**The band gap of PtPI (single layer) as a function of biaxial strain in its plane: locating a target value**

This protocol describes a search for the biaxial strain in its plane at which the band gap of PtPI (single layer) equals 0.46 eV within 0.01 eV. All runs use PBE in GPAW 26.7.0. No settings other than 0, +1, +2 and +4 % can be used for a run.

The starting point is 0 %, with a result of 0.56 eV. Because the opening run was made at an extreme setting and already gave a value that is too high, the search can only move in one direction. We continue with +1 %, which yields 0.51 eV. A straight line through the last two runs reaches the target at about +2.0 %. The nearest available setting is +2 %, which gives 0.46 eV. Since this value is within the tolerance, we stop here, after three runs.